The task was to find which of 15 crystals of space group P3m1 has a mean nearest-neighbour distance of 2.234 Å, within 0.030 Å. The mean nearest-neighbour distance was calculated for one candidate at a time with PBEsol in VASP 6.6.1.

The mean atomic mass was known for each candidate in advance:

```
candidate      mean atomic mass (u)
ZrTiAs2                        72.2
Fe3CoNi2                       57.3
MgZn3SeS3                      49.4
Si5Sn7                         80.9
Ga3AlAs4                       67.0
MgZn2Cd3Se2S4                  64.9
Ba3AsPS8                       59.6
CaZn3O4                        37.5
Be5CdSe6                       52.6
LuSc3Os8                      152.6
TiVC                           36.9
Mg2ZnCdTe4                     92.1
Ga3In3Sb2As4                   91.4
WMoSiB                         79.7
ZrHf2B2C                       80.3
```

Among crystals of space group P3m1, earlier data showed mean atomic mass and mean nearest-neighbour distance mostly rising together: a higher mean atomic mass usually meant a larger mean nearest-neighbour distance. Candidates were picked accordingly.

Run one was done for WMoSiB and gave 2.323 Å. To bring the value down, a lower mean atomic mass was needed. Ga3AlAs4, at 67.0 u, was calculated and returned 2.451 Å. For Ga3AlAs4, the value went the wrong way despite the mean atomic mass. Other factors evidently played a part, and the search went on. Since the value exceeded the target, CaZn3O4 was chosen for its lower mean atomic mass of 37.5 u. The result was 1.993 Å. A straight-line estimate through the two latest results pointed to a mean atomic mass near 53.0 u. Among the candidates left, Be5CdSe6 (52.6 u) was closest. Its result was 2.252 Å. The requirement was met, and no further crystals were examined.